Electron affinity of MoTe2 (P6_3/mmc) as a function of number of layers

The aim is to find the number of layers at which MoTe2 (P6_3/mmc) has an electron affinity of 4.08 eV, within 0.01 eV. The electron affinity is calculated with rev-vdW-DF2 in Quantum ESPRESSO. The available settings are limited to 1, 2, 3 and 4 layers.

A first calculation at 3 layers gives 4.16 eV. This lies above the target, and the direction is not yet known. The second run, at 4 layers, gives 4.20 eV. This step was in the wrong direction. Going to 1 layer, on the opposite side, gives 3.93 eV. With the target bracketed by the runs at 1 layer and 3 layers, the next setting is 2 layers, which gives 4.08 eV. With this result inside the tolerance, the search is complete after four runs.